Target: a density of states near the Fermi level of 1.04 states/eV per atom for CuO (zinc blende), within 0.01 states/eV per atom. I vary the share of O replaced by N and calculate with r2SCAN, using VASP 6.6.1. My choice is limited to 0, 6.25, 12.5 and 25 %.

I start at 25 %. It gives 0.75 states/eV per atom.
Since the first run sat at an extreme setting and gave too low a value, only one direction is left to search. The next run used 12.5 %. It gave 0.97 states/eV per atom.
Drawing a straight line through the last two results, I expect the target at about 8.5 %. At 6.25 %, the nearest setting, the result is 0.99 states/eV per atom.
Right way, too small a step. I try 0 %, which gives 1.04 states/eV per atom.
This result is within the tolerance, so no further runs are needed.